I wanted to find the biaxial strain in the (001) plane at which AlPt (CsCl type) has an in-plane stress of −3.575 GPa, give or take 0.300 GPa, and used MEAM in LAMMPS 22 Jul 2025 to get there. I can only run the calculations at -1.5, -0.75, +0.75 and +1.5 %, so the answer has to come from one of those settings.

My first run was at +0.75 %, which gives 1.074 GPa. The current value is too high. I went to −0.75 % because more stretching needs more tensile stress, and that run returned −1.601 GPa.

A linear estimate from the last two runs gives roughly −1.86 %, so the next run was at −1.5 %, the closest I can do, with −3.779 GPa. That meets the target: at −1.5 % I get −3.779 GPa, after three runs in total.